For Mo2SeS3 (Pmn2_1), at which biaxial strain in the (010) plane does the volume per atom come to 17.5 Å³ within 0.1 Å³? This is settled by PBE+D3(BJ) calculations in VASP. For reference, the available settings are -3, -1.5, 0, +1.5 and +3 %, and no others.

A first calculation at 0 % comes out at 17.9 Å³. Because stretching a crystal usually gives it more volume, and the current value is too high, -3 % is the setting to try next. It gives 17.0 Å³. A straight line through the last two runs reaches the target at about -1.3 %. The nearest setting available is -1.5 %, which gives 17.5 Å³. That is within the tolerance of the target, so the search stops here after three runs.

For the record, every run described above, oldest first:

```
strain (%)  volume per atom (Å³)
0                           17.9
-3                          17.0
-1.5                        17.5
```